Which of the crystals of three elements has the wanted elastic constant C11

The aim was to find, among 10 crystals of three elements, one whose elastic constant C11 is 105.41 GPa to within 8.00 GPa, calculating candidates one after another with SevenNet-0 in SevenNet. From earlier calculations, the candidates have the following values of volume per atom.

| candidate | structure | volume per atom (Å³) |
|---|---|---|
| Mg2SnSe3 | P-3m1 | 23.4 |
| Mg5HgO6 | P-6m2 | 12.7 |
| Al2FeRu | P4/mmm | 12.9 |
| In2SbP | R3m | 31.4 |
| CrFeO3 | R3c | 10.4 |
| NbFe6Si6 | P6/mmm | 11.8 |
| Hg4Se3S | P-43m | 29.9 |
| B2PN | I-42d | 8.4 |
| NaYBi | I4/mmm | 33.6 |
| Zn5CuO6 | P3m1 | 12.3 |

Since crystals of three elements with a larger volume per atom have mostly shown a lower elastic constant C11 in earlier results, the candidates are chosen with this in mind.

A first calculation for B2PN yields an elastic constant C11 of 263.13 GPa. This is too high, so we turned to a crystal with a larger volume per atom: Mg2SnSe3, whose volume per atom is 23.4 Å³, gives 83.15 GPa. Since the result is too low, we chose Al2FeRu, whose volume per atom is smaller at 12.9 Å³, and obtained 185.02 GPa. Taken together, the results so far and the rule guiding the search place the wanted crystal at a volume per atom between 12.9 Å³ and 23.4 Å³, but none of the remaining untried candidates falls in that range. The closest result was that of Mg2SnSe3, at 83.15 GPa, so the search ends here after three runs without a match.